Control of the share of Mo replaced by Nb to set the mean nearest-neighbour distance of Mo2SeS3 (single layer)

We determine the share of Mo replaced by Nb at which the mean nearest-neighbour distance of Mo2SeS3 (single layer) reaches 2.444 Å within 0.004 Å, using PET-OMat-S calculations in UPET. Calculations are available only at the following settings: 0, 25, 50, 75 and 100 %.

The first setting, 75 %, yields 2.476 Å. The result is above the target. A single run does not indicate the direction, so 50 % is tested next, giving 2.457 Å. Taking the last two results as linear gives about 33 % for the target. The nearest available setting is 25 %, with 2.443 Å. This lies within the tolerance, and the search ends.